Among 13 films with (010) faces, I look for one with an ionisation energy of 6.065 eV, allowing 0.070 eV either way. Each candidate is calculated separately with PBEsol+D3(BJ) in GPAW 26.7.0. Before these calculations, I relaxed the crystal structures with PBEsol.

The table shows the band gap of the candidates, taken from earlier calculations.

```
candidate        crystal structure    film  band gap (eV)
CaH2(010)                     Pnma   7.1 Å          2.959
MgCdSe2(010)                Pmn2_1   8.5 Å          2.117
Ga3SbAs2(010)                 Imm2  12.3 Å          0.571
Zn3HgS4(010)                    Cm   7.7 Å          2.000
Ga2InAsP2(010)                Imm2   8.0 Å          0.798
ZnCd2SeS2(010)                Imm2  12.1 Å          1.468
Al2In2BAs5(010)                 Cm   7.9 Å          0.841
GeTe2O6(010)                P2_1/c   6.9 Å          2.641
Li5BrCl4(010)                 Immm  10.3 Å          5.181
AlGa2SbAs2(010)               Imm2  10.3 Å          0.470
CsPbBr3(010)                  Pnma   9.1 Å          3.147
BaCSNCl(010)                P2_1/m   9.1 Å          3.949
Si2GeC(010)                     Cm   3.4 Å          0.807
```

Earlier results on films with (010) faces link a larger band gap to a higher ionisation energy in most cases, and I rely on that when picking candidates.

I begin the search with Ga2InAsP2(010) and obtain an ionisation energy of 4.973 eV.

Since the value is too low, I choose a crystal with a larger band gap, namely CaH2(010) at 2.959 eV. Its result is 4.349 eV.

With CaH2(010) the value moved the wrong way, which shows that the band gap is not the only thing that matters. The search goes on. Since the value is too low, I choose a crystal with a larger band gap, namely BaCSNCl(010) at 3.949 eV. Its result is 5.706 eV.

That is too low, so I turn to a crystal with a larger band gap: Li5BrCl4(010), whose band gap is 5.181 eV. It gives 6.058 eV.

This candidate is the one I wanted, found after four runs.